# Selection among crystals that contain germanium by minimum direct gap

Which of 13 crystals that contain germanium has a minimum direct gap of 1.00 eV, within 0.20 eV, is determined by calculating the minimum direct gap of one candidate at a time with HSE06@PBE in GPAW. Geometries were taken from a prior relaxation with PBEsol.

The following table lists the mean atomic mass, already known, for each candidate.

| candidate | mean atomic mass (u) |
|---|---|
| K2Ge2Br3Cl3 (P-4m2) | 57.0 |
| SiGeSn2O8 (P3m1) | 38.8 |
| Si3Ge5 (Pm) | 55.9 |
| SiGe2SnO8 (C2/m) | 35.0 |
| CsNaGeH6 (F-43m) | 26.1 |
| GeS2 (P6_222) | 45.6 |
| LiGeBO4 (I-4) | 22.1 |
| GePb2Te2S (P3m1) | 129.0 |
| SiGe3Sn2N8 (Cm) | 42.5 |
| Si3Ge2SnN8 (C2) | 32.9 |
| CdSi2GeO7 (C2) | 32.1 |
| SiGe3O8 (R-3) | 31.2 |
| ZrHf2GeO8 (C2/m) | 54.1 |

Earlier results for crystals that contain germanium show that those with a higher mean atomic mass mostly have a smaller minimum direct gap. This guides the choice of candidates. The search begins with CsNaGeH6, which gives 2.09 eV. As the result lies above the target, SiGe3Sn2N8 is chosen next for its higher mean atomic mass of 42.5 u. It yields 2.33 eV. The value for SiGe3Sn2N8 runs counter to the rule of thumb and moves away from the target. Factors other than the mean atomic mass evidently contribute, and further candidates are examined. Since the value exceeds the target, the search moves to a higher mean atomic mass and takes K2Ge2Br3Cl3 (57.0 u). Its result is 0.79 eV. With the value too low, the next choice is ZrHf2GeO8, whose mean atomic mass of 54.1 u is lower. The calculation gives 3.51 eV. The result is too high. The next candidate therefore has a higher mean atomic mass: Si3Ge5, at 55.9 u, which gives 0.94 eV. The value is within the tolerance of the target, so this is the crystal that was looked for, and five runs were needed.